# Determination of the pressure that sets the mean nearest-neighbour distance of CaO (rock salt)

For CaO (rock salt), the pressure is varied until the mean nearest-neighbour distance equals 2.342 Å within 0.004 Å. Each run uses PW91 in GPAW 26.7.0. The settings at which a run can be performed are 0, 4, 8 and 12 GPa, and no intermediate values are available.

Run 1 is made at 0 GPa. Result: 2.415 Å. With the result too high, the search turns to the side indicated by physics: pressure usually brings the atoms closer together. Accordingly, 4 GPa is run next and returns 2.387 Å. By a linear estimate through the last two points, the target lies at about 10.4 GPa. The next run uses 12 GPa and yields 2.342 Å. The result matches 2.342 Å within the tolerance. The search ends here.

The table below lists all runs described above in the order in which they were carried out.

| pressure (GPa) | mean nearest-neighbour distance (Å) |
|---|---|
| 0 | 2.415 |
| 4 | 2.387 |
| 12 | 2.342 |